We search 8 crystals of space group I4mm for a mean nearest-neighbour distance of 2.4274 Å, within 0.0100 Å, calculating one candidate after another with PET-OMat-S in UPET.

This table gives the known mean atomic mass for every candidate.

```
candidate  mean atomic mass (u)
HfTiVN3                    53.2
CoNiPtSi6                  53.5
HfMoSe5                    95.6
TiTaWC3                    74.8
NbWMo                     124.2
YSc3InN5                   40.9
Ni6SiSe2                   59.8
CoNiRuSi6                  43.0
```

For crystals of space group I4mm, earlier results point to a pattern: when the mean atomic mass is higher, the mean nearest-neighbour distance is mostly larger as well. We choose candidates with that in mind. Starting with Ni6SiSe2, we get 2.3935 Å. That is too low, so the next pick has a higher mean atomic mass: TiTaWC3, at 74.8 u. It gives 2.1428 Å. TiTaWC3 went the wrong way despite its mean atomic mass. So mean atomic mass alone does not decide it, and the search goes on. Since that is too low, we choose NbWMo, with a higher mean atomic mass of 124.2 u, and obtain 2.7620 Å. The linear estimate from the last two results is a mean atomic mass of about 97.5 u. Of those left, HfMoSe5 is nearest at 95.6 u: 2.4230 Å. That matches the target 2.4274 Å within the tolerance, so this is the crystal we wanted.